Search among crystals of four elements for a target formation energy

The task is to find, among 11 crystals of four elements, one with a formation energy of −0.636 eV/atom within 0.100 eV/atom. The formation energy is calculated with PBE in VASP, candidate by candidate.

Earlier calculations have already provided the mean nearest-neighbour distance of every candidate:

```json
[
  {"candidate": "Ta2VMoP4", "structure": "Pm", "mean nearest-neighbour distance (Å)": 2.450},
  {"candidate": "ZnCd3Se2S2", "structure": "Fmm2", "mean nearest-neighbour distance (Å)": 2.484},
  {"candidate": "LaTiBiO6", "structure": "P312", "mean nearest-neighbour distance (Å)": 2.061},
  {"candidate": "Ce2InCoAg", "structure": "Pmc2_1", "mean nearest-neighbour distance (Å)": 2.735},
  {"candidate": "AlGa7As5P3", "structure": "Cm", "mean nearest-neighbour distance (Å)": 2.423},
  {"candidate": "Zr2Ta3C2N3", "structure": "I4mm", "mean nearest-neighbour distance (Å)": 2.221},
  {"candidate": "Ga2In2Bi3As", "structure": "R3m", "mean nearest-neighbour distance (Å)": 2.759},
  {"candidate": "La2Zr3ZnO10", "structure": "I-4m2", "mean nearest-neighbour distance (Å)": 2.108},
  {"candidate": "LiLaTi2O6", "structure": "P4/mmm", "mean nearest-neighbour distance (Å)": 2.091},
  {"candidate": "Cd3Pb3B2C2", "structure": "P-6m2", "mean nearest-neighbour distance (Å)": 2.430},
  {"candidate": "Au2AsPO8", "structure": "C2", "mean nearest-neighbour distance (Å)": 1.706}
]
```

In earlier results for crystals of four elements, the formation energy is mostly higher where the mean nearest-neighbour distance is larger. This is used to pick candidates.

Starting with Au2AsPO8, we obtain a formation energy of −1.030 eV/atom. Since the value is too low, we pick LaTiBiO6, whose mean nearest-neighbour distance is larger at 2.061 Å. The result is −2.343 eV/atom. With LaTiBiO6, the value moved away from the target despite the guide, so mean nearest-neighbour distance does not account for everything. Further candidates follow. Since the value is too low, we pick ZnCd3Se2S2, whose mean nearest-neighbour distance is larger at 2.484 Å. The result is −0.648 eV/atom. The target of −0.636 eV/atom is met, and the search ends with this crystal.